The 12 candidates are crystals that contain tungsten, and the aim is a Debye temperature of 316 K within 20 K. Calculations use PET-OMAD-S in UPET, one candidate per run. Earlier calculations give the following values of volume per atom for the candidates.

| candidate | structure | volume per atom (Å³) |
|---|---|---|
| ZnWS4 | P2/c | 20.8 |
| TiTaWC3 | I4mm | 10.4 |
| TaW2Mo | F-43m | 16.0 |
| WMo3N4 | C2/m | 9.8 |
| HfTiWN3 | P3m1 | 10.2 |
| WSnTeSe3 | C2/m | 27.0 |
| TiWN | P4/nmm | 11.8 |
| W2Si3Ge | Cm | 13.8 |
| HfTiWSi6 | P2 | 14.2 |
| W3Mo2Si10 | C2/m | 13.3 |
| MgWS4 | P2/c | 20.0 |
| W6C5 | C2/m | 10.7 |

Earlier results for crystals that contain tungsten show that those with a larger volume per atom mostly have a lower Debye temperature. This was used to guide the choice.

The first candidate is HfTiWN3, with a Debye temperature of 433 K.

To bring the result down, W2Si3Ge is calculated next, with a larger volume per atom of 13.8 Å³. It gives 535 K.

The result for W2Si3Ge moved away from the target, against the rule of thumb. So the volume per atom is not all that counts. The search continues. To bring the result down, ZnWS4 is calculated next, with a larger volume per atom of 20.8 Å³. It gives 190 K.

From a straight line through the two latest results, a volume per atom of about 18.2 Å³ is expected to meet the target. MgWS4, with 20.0 Å³, is nearest among the remaining ones. Result: 250 K.

To bring the result up, TaW2Mo is calculated next, with a smaller volume per atom of 16.0 Å³. It gives 320 K.

This crystal meets the target. The search was completed in five runs.